Searching gallium-doped crystals for a target substitution energy

Using PET-MAD-S 1.6 in UPET 0.3.1, the substitution energy was computed candidate by candidate to find, among 14 gallium-doped crystals, one at 3.682 eV within 0.200 eV.

Earlier calculations had provided the change in volume per atom for every candidate, as summarised in the following table.

<table>
<tr><th>candidate</th><th>crystal structure</th><th>defect</th><th>change in volume (%)</th></tr>
<tr><td>Ni3IrSi3Ge</td><td>Pm</td><td>Ga-doped, cell of 32 atoms</td><td>0.5</td></tr>
<tr><td>Al2PN</td><td>R3m</td><td>Ga-doped, cell of 52 atoms</td><td>0.0</td></tr>
<tr><td>YB4</td><td>P4/mbm</td><td>Ga-doped, cell of 40 atoms</td><td>3.5</td></tr>
<tr><td>AlB2</td><td>P6/mmm</td><td>Ga-doped, cell of 72 atoms</td><td>2.4</td></tr>
<tr><td>Sn2Pb3SeS4</td><td>Cm</td><td>Ga-doped, cell of 30 atoms</td><td>0.4</td></tr>
<tr><td>MgCdHgS3</td><td>P3m1</td><td>Ga-doped, cell of 24 atoms</td><td>-2.2</td></tr>
<tr><td>AlCo2Si2</td><td>P-3m1</td><td>Ga-doped, cell of 45 atoms</td><td>0.6</td></tr>
<tr><td>PdPtSiGe</td><td>P2_1/m</td><td>Ga-doped, cell of 32 atoms</td><td>-0.3</td></tr>
<tr><td>CdS</td><td>wurtzite</td><td>Ga-doped, cell of 36 atoms</td><td>-1.3</td></tr>
<tr><td>HfGeO4</td><td>Cmmm</td><td>Ga-doped, cell of 24 atoms</td><td>1.3</td></tr>
<tr><td>Cs2SnI6</td><td>Fm-3m</td><td>Ga-doped, cell of 36 atoms</td><td>-1.5</td></tr>
<tr><td>La4InTe3</td><td>I4/mmm</td><td>Ga-doped, cell of 32 atoms</td><td>-0.5</td></tr>
<tr><td>AlP</td><td>zinc blende</td><td>Ga-doped, cell of 32 atoms</td><td>-0.1</td></tr>
<tr><td>VSiC2</td><td>P3m1</td><td>Ga-doped, cell of 32 atoms</td><td>1.1</td></tr>
</table>

Among gallium-doped crystals, a larger change in volume per atom had mostly gone with a higher substitution energy in earlier results, and this was used to select the next candidate.

We began with Ga-doped La4InTe3, which gave -0.418 eV. This result was too low, so a crystal with a larger change in volume per atom was taken next: Ga-doped AlB2, with 2.4 %, gave 3.607 eV. This crystal was therefore identified as the one sought, and the search ended after two runs.